Exercise: which of 13 crystals that contain gallium has a formation energy of -0.4232 eV/atom, within 0.1000 eV/atom? The formation energy is calculated with PBEsol in VASP 6.6.1, one candidate at a time.

Below, volume per atom for each candidate, taken from earlier calculations.

```json
[
  {"candidate": "Ga3In2SbAs4", "structure": "Cm", "volume per atom (Å³)": 26.0},
  {"candidate": "GaSb", "structure": "P4_2/mnm", "volume per atom (Å³)": 30.2},
  {"candidate": "ScAlGa2Se6", "structure": "R3", "volume per atom (Å³)": 21.7},
  {"candidate": "AlGa3Cd2Se8", "structure": "C2", "volume per atom (Å³)": 25.3},
  {"candidate": "NdGaO3", "structure": "cubic perovskite", "volume per atom (Å³)": 11.2},
  {"candidate": "AlGa3Hg2Se4", "structure": "Cm", "volume per atom (Å³)": 26.5},
  {"candidate": "Al2Ga2Sb3As", "structure": "Cm", "volume per atom (Å³)": 27.3},
  {"candidate": "GaIn3SbAs2P", "structure": "Pm", "volume per atom (Å³)": 27.5},
  {"candidate": "VAl6GaO12", "structure": "R3", "volume per atom (Å³)": 8.9},
  {"candidate": "GaRe3", "structure": "I4/mmm", "volume per atom (Å³)": 14.4},
  {"candidate": "Y3GaCu4O8", "structure": "C2/m", "volume per atom (Å³)": 14.1},
  {"candidate": "GaInP2", "structure": "Pm", "volume per atom (Å³)": 22.6},
  {"candidate": "Al3GaSb2As2", "structure": "P3m1", "volume per atom (Å³)": 26.0}
]
```

Guide: in earlier results for crystals that contain gallium, the formation energy is mostly higher where the volume per atom is larger. Candidate 1 is VAl6GaO12, which gives -2.8608 eV/atom. The result is below the target, so we move to a larger volume per atom and take AlGa3Cd2Se8, at 25.3 Å³. Result: -0.6323 eV/atom. A straight line through the last two results puts the target at a volume per atom of about 26.8 Å³. Of the crystals left, AlGa3Hg2Se4 comes nearest (26.5 Å³), and it gives -0.4172 eV/atom. This is the crystal sought, found after three runs.